The task: find, among 12 crystals of space group Imma, a crystal whose volume per atom equals 14.329 Å³ to within 0.500 Å³. PET-MAD-S 1.6 calculations in UPET 0.3.1 handle one candidate at a time. The candidates and their known mean atomic masses:

```
candidate,mean atomic mass (u)
Ge2SnN4,45.71
WMoO6,46.97
PtSnS4,73.67
TiMoSe4,76.62
PtSnTe4,137.36
PtSnSe4,104.95
ZrSnSe4,87.64
MgCuHg,96.15
ZrAlPd,74.88
NbMo,94.43
MgCuAg,65.24
CaZn2,56.95
```

To choose candidates, we use a trend from earlier results: among crystals of space group Imma, a higher mean atomic mass mostly comes with a larger volume per atom.

The search begins with PtSnS4 and obtains 22.405 Å³. The value lies above the target, so the next candidate has a lower mean atomic mass: WMoO6 at 46.97 u, giving 14.079 Å³. This meets the target 14.329 Å³, so this crystal is the one we look for. The search ends after two runs.